**Finding the pressure that gives VZn3 (Cu3Au type) a target Poisson's ratio**

The goal is a Poisson's ratio of 0.273, within 0.001, for VZn3 (Cu3Au type), and the setting we vary is the pressure. All runs use PBEsol in VASP 6.6.1. The settings open to us are 0, 2, 4 and 8 GPa, and no runs are possible in between.

The first run, at 0 GPa, gives 0.265. Since the extreme setting we began with gave a value that was too low, the search could only proceed in one direction. Running 2 GPa next gave 0.269. The linear estimate from the last two runs is about 4.0 GPa. The closest setting we can use is 4 GPa, which yields 0.274. This is within the tolerance, so 4 GPa is the answer, with a value of 0.274.